# Ga4AsP3 (Amm2): finding the right strain along [100] under uniaxial stress for a target volume per atom

At which strain along [100] under uniaxial stress does the volume per atom of Ga4AsP3 (Amm2) come to 20.88 Å³, give or take 0.01 Å³? We answer this with PBEsol runs in the unnamed plane-wave code. The available settings are limited to 0, +0.75, +1.5 and +2.25 %, and the answer must be sought among these.

First run at 0 %: 20.71 Å³. +1.5 % is the next setting to try, since the current value is too low and stretching a crystal usually gives it more volume. It comes out at 20.88 Å³. This falls within the tolerance of the target, and the search ends after two runs.